# Finding the strain along [11-20] under uniaxial stress at which Se (P3_121) reaches a chosen band gap

This part asks at which strain along [11-20] under uniaxial stress the band gap of Se (P3_121) comes to 1.49 eV, with a tolerance of 0.01 eV. To answer this, calculations were run with GLLB-SC in GPAW 26.7.0. Before these calculations, the crystal structures were relaxed with r2SCAN+D3(BJ), which is another method. No settings other than -1, 0, +1 and +2 % can be used in the calculations.

At 0 %, the first calculation gives 1.52 eV. This is too high, and one run alone does not show which way to go, so a second run is made at -1 %. It gives 1.48 eV. The result is within the tolerance, so the search is complete after two runs.